# Which of the crystals that contain aluminium has the wanted effective hole mass

We seek, among 9 crystals that contain aluminium, one with an effective hole mass of 0.156 mₑ (tolerance 0.030 mₑ). Candidates are calculated one by one with r2SCAN in VASP 6.6.1. The candidates and their band gaps, as found in earlier calculations, are given in the table.

\begin{tabular}{lrr}
\hline
candidate & structure & band gap (eV) \\
\hline
Al6As5P & Pm & 1.7 \\
Sc5Al3N8 & R-3m & 0.8 \\
AlGa3Sb3P & Pmm2 & 0.4 \\
Sc3Al3In5BN12 & P31m & 1.4 \\
AlGaS3 & R3c & 2.1 \\
Li2AlGaSe4 & Pc & 3.0 \\
LuY3Al2O9 & P31m & 4.7 \\
Al5GaAs6 & P3m1 & 1.7 \\
Al3GaP4 & Cc & 1.9 \\
\hline
\end{tabular}

Among crystals that contain aluminium, a larger band gap has mostly gone with a larger effective hole mass in earlier results, and we use this to choose.

We begin with AlGaS3, which gives 0.634 mₑ.

Above target, so the next candidate has a smaller band gap. This is Sc5Al3N8, at 0.8 eV, giving 0.449 mₑ.

Too high, so AlGa3Sb3P is tried next, with its smaller band gap of 0.4 eV. Result: 0.113 mₑ.

Hence the search for the target of 0.156 mₑ ends after three runs with no match. Both the guiding rule and the results obtained call for a band gap between 0.4 eV and 0.8 eV, and none of the candidates still untried meets this. The nearest was AlGa3Sb3P's value of 0.113 mₑ.